Which of 14 crystals that contain selenium has a band gap of 1.7 eV, within 0.1 eV? We calculate the band gap with PBE in Quantum ESPRESSO, one candidate at a time. Before these calculations, we relax the crystal structures with PBEsol.

For each candidate, the table gives the known mean atomic mass.

```
candidate   structure  mean atomic mass (u)
VPt2Te2Se4       C2/m                112.47
Zn4PbSe5          R3m                 86.36
Mg3CdTe3Se       Pmm2                 80.89
Zn2Cd4SeS5       P3m1                 68.31
Sr2SeSO2           Cc                 53.04
Cd4Te3Se        P-43m                113.93
BeCdTeSe         P3m1                 82.00
Ge4TeSe2S        Pmm2                 76.02
Na4ZrSnSe6         P1                 64.64
Mg2SeS            R3m                 39.91
Ga2CdSe4          I-4                 81.11
SnPb2TeSe2       I4mm                136.44
Zn8SeS7          P3m1                 51.65
ZnHg4Se5          R3m                126.26
```

Earlier results on crystals that contain selenium point to a trend: where the mean atomic mass is higher, the band gap is mostly smaller. This trend guides the choice.

For Mg2SeS, our first candidate, the band gap is 2.7 eV. That is too high, so we turn to a crystal with a higher mean atomic mass: Ge4TeSe2S, with 76.02 u. It gives 0.0 eV. Joining the last two results with a straight line, we expect the target near a mean atomic mass of 53.28 u. The nearest candidate left is Sr2SeSO2, with 53.04 u. It yields 1.2 eV. We fit a straight line to the last two results and read off a mean atomic mass of about 43.47 u. Next is Zn8SeS7, whose mean atomic mass of 51.65 u is closest. It gives 1.7 eV. This crystal meets the requirement, and we end the search.